We want to find the pressure at which Al2Ni2CuRu (P-4m2) has a lattice parameter a of 4.0132 Å, give or take 0.0100 Å. To get there we run PBEsol calculations in GPAW. Keep in mind that runs are possible only at 0, 5, 10 and 20 GPa, and at no other setting.

Starting at 0 GPa, we get 4.1203 Å. The value so far is too high. We know that pressure usually shortens the lattice parameters, so the next setting should be on the side this points to. That is 5 GPa, and it gives 4.0633 Å. Putting a straight line through the last two results puts the target at roughly 9.4 GPa. The closest setting is 10 GPa, and there we get 4.0137 Å. This is close enough to 4.0132 Å, and we can stop after three runs.

The table below lists every run from this section, in the order we ran them.

| pressure (GPa) | a (Å) |
|---|---|
| 0 | 4.1203 |
| 5 | 4.0633 |
| 10 | 4.0137 |